Goal of this workflow: among 12 films that contain antimony, find one whose ionisation energy is within 0.1 eV of 3.7 eV. The candidates are calculated one at a time in VASP 6.6.1 at the r2SCAN level.

Earlier calculations give the mean nearest-neighbour distance of all candidates, collected in the following table.

```
candidate            crystal structure    film  mean nearest-neighbour distance (Å)
Ga2In3Sb2As3(11-20)                R3m   8.6 Å                                2.580
Al2GaSb3(11-20)                   P3m1   4.3 Å                                2.613
NaZnSb(100)                     P4/nmm   6.6 Å                                2.814
GaIn2Sb2As(010)                   Imm2   6.6 Å                                2.672
Al2GaInSb4(010)                     Cm   8.8 Å                                2.677
CaCuSb(11-20)                 P6_3/mmc   4.4 Å                                2.641
AlInSbP(11-20)                    P3m1   8.5 Å                                2.461
Al3Sb2As(010)                     Imm2  12.7 Å                                2.532
SbAs(11-20)                        R3m   6.1 Å                                2.563
Al2SbAs(11-20)                    P3m1   6.3 Å                                2.488
In5Sb3As2(11-20)                   R3m   6.7 Å                                2.734
AlSb(110)                  zinc blende  10.9 Å                                2.661
```

Earlier results for films that contain antimony show that those with a larger mean nearest-neighbour distance mostly have a lower ionisation energy. This guides which candidate to try next.

1. Our first calculation is for Al2GaSb3(11-20), with a result of 5.3 eV.
2. That is too high, so we move to a crystal with a larger mean nearest-neighbour distance: In5Sb3As2(11-20), at 2.734 Å. It gives 4.9 eV.
3. The result is above the target. Next is NaZnSb(100), whose mean nearest-neighbour distance is larger at 2.814 Å, and it comes out at 3.7 eV.

The result lies within the tolerance, which makes this crystal the answer.